Calculations with PBE in VASP 6.6.1 are used to search 15 crystals of space group P3m1 that contain nickel. The target is a density of 6.3 g/cm³, with a tolerance of 0.3 g/cm³. One candidate is calculated at a time.

We already know the mean atomic mass of all candidates. It is listed below.

```
candidate   mean atomic mass (u)
NiRu                        79.9
NiAgPdSn                    97.9
NiPtAsI                    113.9
NiCuPt                     105.8
Al2NiRh                     53.9
Fe2NiCu                     58.5
NiRhBiAs                   111.4
TiCoNiSi6                   37.1
MnCoNi                      57.5
Co2NiIr                     92.2
TiAl2CoNi2                  46.4
LuY2Ni3Sb3                  99.3
AlNiCu2                     53.2
In3NiCu                     93.3
NiAg2Pt                    117.4
```

The choice is guided by a trend. For crystals of space group P3m1 that contain nickel, those with a higher mean atomic mass mostly show a higher density.

A first calculation, for LuY2Ni3Sb3, gives a density of 7.8 g/cm³. This is too high. The next candidate should have a lower mean atomic mass. We take Co2NiIr, with a mean atomic mass of 92.2 u. It gives 12.6 g/cm³. Against expectation, Co2NiIr moved away from the target. The mean atomic mass is a useful guide, but not a complete one. We proceed. With the result too high, the search turns to a lower mean atomic mass. TiCoNiSi6, with 37.1 u, gives 4.3 g/cm³. A straight line through the two latest results suggests a mean atomic mass of about 50.4 u. Since AlNiCu2 lies nearest, at 53.2 u, it is calculated next. The value is 7.1 g/cm³. On a linear estimate, the target corresponds to a mean atomic mass of about 48.6 u. The nearest remaining candidate is TiAl2CoNi2, with a mean atomic mass of 46.4 u. It yields 6.2 g/cm³. The search is complete after five runs. This is the crystal sought.